Searching sheets that contain selenium for a chosen effective hole mass

We looked among 8 sheets that contain selenium for one whose effective hole mass came to 0.341 mₑ, within 0.030 mₑ, calculating one candidate after another with LDA in SIESTA. The calculations started from structures that had already been relaxed with PBE+D3(BJ). Previous calculations supplied the starting point, namely the band gap of each candidate, listed here.

| candidate | form | band gap (eV) |
|---|---|---|
| In4TeSeS2 | single layer | 1.326 |
| PtSnSe2S2 | single layer | 0.699 |
| Hf2SeS3 | 2 layers | 0.622 |
| Sc2BiSbTe2Se4 | single layer | 1.363 |
| W2SeS3 | single layer | 1.836 |
| WMoSe4 | 4 layers | 0.909 |
| WMo2Se3S3 | 2 layers | 1.108 |
| Ga5InSe4S2 | 2 layers | 1.423 |

For sheets that contain selenium, earlier results suggested that a larger band gap usually meant a larger effective hole mass, so the search followed that lead.

First came WMoSe4, and its effective hole mass turned out to be 0.819 mₑ. Since the value was above the target, PtSnSe2S2 was tried next, with a smaller band gap of 0.699 eV. The result was 0.390 mₑ. Fitting a straight line to the two latest results gave a band gap of about 0.675 eV. The nearest remaining candidate, Hf2SeS3 with 0.622 eV, yielded 0.209 mₑ. That was where the search stopped. Both the earlier results and the guiding rule pointed to a band gap between 0.622 eV and 0.699 eV, but none of the remaining candidates sat in that window. PtSnSe2S2 had come closest, at 0.390 mₑ.